## Pressure required for a target volume per atom in SrZn2P2 (P-3m1)

The question here is at which pressure the volume per atom of SrZn2P2 (P-3m1) reaches 19.14 Å³, within 0.10 Å³. Calculations with PBEsol in VASP 6.6.1 are used to answer it. Calculations can be run only at the following settings: 0, 3, 6 and 12 GPa.

Starting at 0 GPa, the calculation gives 19.93 Å³. So far the result is too high. It is known that pressure lowers the volume per atom, and this points to 6 GPa as the next setting. That run gives 18.54 Å³. Drawing a straight line through the last two results gives about 3.4 GPa for the target. The closest setting that can be run is 3 GPa. It gives 19.17 Å³. This meets the tolerance, and no further runs are needed.

The following table gives each run in turn, in the same order as the calculations were done.

\begin{tabular}{lr}
\hline
pressure (GPa) & volume per atom (Å³) \\
\hline
0 & 19.93 \\
6 & 18.54 \\
3 & 19.17 \\
\hline
\end{tabular}